Among 10 crystals of space group Cmc2_1, the one with a band gap of 3.97 eV, within 0.09 eV, is sought. The band gap is calculated with LDA in CP2K for one candidate at a time. Relaxed structures from r2SCAN served as input for the calculations reported here.

The mean atomic mass of each candidate is already known and is listed in the following table.

```
candidate  mean atomic mass (u)
Ca3Mn2O7                  28.51
Ga2InP3                   57.86
Ga2BP3                    40.53
Ag5SbS4                   78.94
Al4CO4                    20.44
La2Ti2O7                  44.14
MoAsP                     67.28
Ag5PS4                    69.86
Zn2CdS3                   56.56
La2TiGeO7                 46.39
```

In earlier results for crystals of space group Cmc2_1, the band gap is mostly smaller when the mean atomic mass is higher. The selection of candidates is based on this.

1. The search starts with Ca3Mn2O7, which gives 0.47 eV.
2. The last result falls short of the target. A candidate with a lower mean atomic mass is therefore calculated: Al4CO4 (20.44 u), which yields 3.92 eV.

The target is thereby met within the tolerance, and this crystal is taken as the one looked for.